The question considered here is which pressure brings the mean nearest-neighbour distance of Na2YAuCl6 (Fm-3m) to 2.7414 Å, to within 0.0060 Å. It is answered by calculations in ABINIT 10.8.3 with PBE. Runs were possible at 0, 2, 4 and 6 GPa only, and the discussion below is confined to these settings.

As a starting point, the calculation at 2 GPa gives 2.8102 Å. At 6 GPa, the calculation gives 2.7404 Å. This setting was selected because the preceding value was too high and because pressure usually brings the atoms closer together. The deviation from the target is within the tolerance. The search is accordingly complete after two runs. Between the runs, interpolation gives about 5.94 GPa as the setting at which the value would be exactly 2.7414 Å.